**Mean nearest-neighbour distance as a criterion for choosing among crystals that contain manganese**

The aim is to identify, among 12 crystals that contain manganese, a crystal with a mean nearest-neighbour distance within 0.030 Å of 2.697 Å. The mean nearest-neighbour distance is obtained with PW91 in SIESTA for a single candidate at a time. The following table gives the mean atomic mass of every candidate, which is available beforehand:

```
candidate,structure,mean atomic mass (u)
MnNiCl4,Cmmm,42.6
MnCoCu5Pd,Pmm2,67.3
MnInO3,P6_3/mmc,43.6
MnPd,R-3m,80.7
MnFe2,Fmmm,55.5
CaMnBi2,P4/nmm,128.2
Mn2P,P-62m,46.9
Mn2PI,P-6m2,66.9
LiMnPO4,Fdd2,22.4
Sr2MnFeO6,P4/mmm,38.2
MnCoPdPt5,Pmm2,149.5
Li2MnN2,P-3m1,19.4
```

Earlier results for crystals that contain manganese show that those with a higher mean atomic mass mostly have a larger mean nearest-neighbour distance. This guides the choice of candidates. The first calculation concerns MnFe2, and the result is 2.440 Å. This is too low, so a crystal with a higher mean atomic mass is taken next: MnPd, whose mean atomic mass is 80.7 u. It gives 2.695 Å. This crystal is the one sought, and the search concludes after two runs.